Search over pressure for a set mean nearest-neighbour distance in NbMnP2 (P-3m1)

The target is a mean nearest-neighbour distance of 2.382 Å for NbMnP2 (P-3m1), with a tolerance of 0.001 Å. The setting varied is pressure. Each run is a PBE calculation in GPAW. No setting other than 0, 1.5, 3 and 4.5 GPa is open for a run.

The first calculation is done at 1.5 GPa. It gives 2.390 Å.

A value that is too high calls for a change of setting. It is known that pressure usually brings the atoms closer together. This points to 4.5 GPa. With 4.5 GPa, the value is 2.375 Å.

The next setting comes from a straight line through the last two runs, which gives about 3.1 GPa. The nearest available choice is 3 GPa. The run there gives 2.383 Å.

The result meets the target within the tolerance. No further runs are needed.

The complete set of runs is tabulated here in sequence.

| pressure (GPa) | mean nearest-neighbour distance (Å) |
|---|---|
| 1.5 | 2.390 |
| 4.5 | 2.375 |
| 3 | 2.383 |